Finding the share of Ge replaced by C at which Si4Ge5Sn (Cm) reaches a set lattice parameter a

The question is at which share of Ge replaced by C the lattice parameter a of Si4Ge5Sn (Cm) comes to 13.326 Å, within 0.100 Å. The runs use PBE in VASP. Runs are possible only at 0, 20, 60, 80 and 100 %.

Run 1 is at 20 %. It gives 12.662 Å. This is too low. The direction is not yet known, so a second run is made at 0 %. It gives 13.383 Å. This is within the tolerance. The search ends.